Target: a band gap of 0.9 eV, within 0.1 eV, among 10 crystals of space group Cm that contain nitrogen. Each candidate is calculated separately with PBE+D2 in Quantum ESPRESSO. Structures: relaxed with PBE prior to the calculations reported here.

Each candidate is listed with its mean atomic mass, which is already known.

```
candidate      mean atomic mass (u)
AlGa5In2As6N2                  67.7
YAl2Ga3N6                      36.3
YSc3Al2N6                      30.1
YAl2In3N6                      47.6
YAl2Ga4InN8                    40.5
AlGaIn2N4                      47.8
ScAlIn2N4                      44.7
SiGeN2O                        28.9
AlIn2BN4                       40.4
Al5GaIn2As6N2                  57.0
```

Earlier results for crystals of space group Cm that contain nitrogen show that those with a higher mean atomic mass mostly have a smaller band gap. This guides the choice of candidates.

First, YAl2Ga3N6 is calculated, giving 2.0 eV.

The value is above the target. The next candidate, AlGaIn2N4, has a higher mean atomic mass (47.8 u) and gives 0.7 eV.

Linear estimate from the last two points: target at a mean atomic mass of about 46.0 u. Closest remaining candidate: ScAlIn2N4, at 44.7 u. Result: 1.2 eV.

From the last two results, a linear estimate places the target at a mean atomic mass of about 46.6 u. The candidate nearest to this is YAl2In3N6, with a mean atomic mass of 47.6 u. It gives 0.9 eV.

This is within the tolerance of the target, so this crystal is the one sought.